## Identification of a crystal with a given electron affinity among films with (11-20) faces that contain oxygen

Calculations with HSE06 in the unnamed plane-wave code are made, one candidate after another, to find which of 8 films with (11-20) faces that contain oxygen reaches an electron affinity of 1.09 eV within 0.10 eV. These calculations start from structures that had been relaxed with r2SCAN.

The band gap of each candidate, known from earlier calculations, is listed in the table below.

| candidate | crystal structure | film | band gap (eV) |
|---|---|---|---|
| WO3(11-20) | P6/mmm | 12.4 Å | 1.86 |
| LaYO3(11-20) | P-3m1 | 7.5 Å | 3.86 |
| NaCoO2(11-20) | R-3m | 7.2 Å | 2.29 |
| LaAlO3(11-20) | R-3c | 10.7 Å | 5.20 |
| ScInCu2O4(11-20) | P-3m1 | 8.1 Å | 1.72 |
| ScGaCu2O4(11-20) | P-3m1 | 7.7 Å | 2.31 |
| LiNbO2(11-20) | P6_3/mmc | 7.2 Å | 1.01 |
| CaRu2O6(11-20) | P-31m | 10.4 Å | 0.52 |

For films with (11-20) faces that contain oxygen, previous results indicate that the electron affinity is mostly smaller where the band gap is larger. The choice of the next candidate is based on this trend.

The first calculation concerns ScGaCu2O4(11-20), and the result is 2.63 eV. This is too high, so a crystal with a larger band gap is taken next: LaYO3(11-20), whose band gap is 3.86 eV. It gives 1.07 eV. The search thus ends with this crystal, whose value matches the target of 1.09 eV within the tolerance.